# The density of crystals of four elements compared with a target value

We look for a crystal with a density of 7.244 g/cm³, allowing 0.200 g/cm³, among 10 crystals of four elements. One candidate at a time is calculated with PET-OMat-S in UPET. The following table gives the known mean atomic mass of every candidate.

<table>
<tr><th>candidate</th><th>mean atomic mass (u)</th></tr>
<tr><td>CsSrAl7Ge (P4mm)</td><td>48.2</td></tr>
<tr><td>Ba2LaNi3O7 (Pmmm)</td><td>54.0</td></tr>
<tr><td>Ti2TaSiC2 (P3m1)</td><td>54.8</td></tr>
<tr><td>YVPb2O6 (Amm2)</td><td>65.0</td></tr>
<tr><td>Ti4TaSiGe6 (P2)</td><td>69.7</td></tr>
<tr><td>Al5Ga3B2As10 (R3m)</td><td>55.7</td></tr>
<tr><td>Li6MnCoN4 (I222)</td><td>17.6</td></tr>
<tr><td>InB4PN4 (R3m)</td><td>24.5</td></tr>
<tr><td>BaCaW2O8 (I-4)</td><td>56.1</td></tr>
<tr><td>RbTi2PC (P4mm)</td><td>44.8</td></tr>
</table>

Earlier data on crystals of four elements show a tendency that helps here. Those with a higher mean atomic mass mostly also have a higher density, and the next candidate is chosen accordingly.

For CsSrAl7Ge, the first candidate, the calculated density is 3.388 g/cm³.

Since the result lies below the target, we turn to a crystal with a higher mean atomic mass. This is YVPb2O6, at 65.0 u, and it gives 6.660 g/cm³.

A linear estimate from the last two results places the target near a mean atomic mass of 68.0 u. The closest remaining candidate is Ti4TaSiGe6, at 69.7 u. It gives 7.170 g/cm³.

This is close enough to 7.244 g/cm³, so this crystal is the answer to the search.